Which biaxial strain in the (0001) plane gives GeO2 (P3_121) an electronic permittivity of 3.31? A deviation of up to 0.01 is accepted. The electronic permittivity is calculated with PBEsol in the unnamed code. The available settings are -3, -1.5, 0, +1.5 and +3 %. No others can be computed.

The first setting tried is 0 %. It yields 3.21. The value is too low. One run cannot tell the direction. We try +3 % next and get 3.12.

A straight line through the last two runs reaches the target near -3.3 %. The nearest available setting is -3 %, which gives 3.31. Close enough to the target of 3.31. The search ends after three runs.